Target: a density of 4.748 g/cm³ for Si4GeSn2C5 (P3m1), tolerance 0.020 g/cm³. Variable: biaxial strain in the (0001) plane. Calculations: PBE in GPAW 26.7.0. Only the settings -1.5, 0, +1.5 and +3 % can be run.

The first run, at +1.5 %, gives 4.649 g/cm³. Status: too low. Because stretching a crystal usually lowers its density, the search moves to 0 %, which yields 4.762 g/cm³. The result meets the target of 4.748 g/cm³ within tolerance. The search ends after two runs.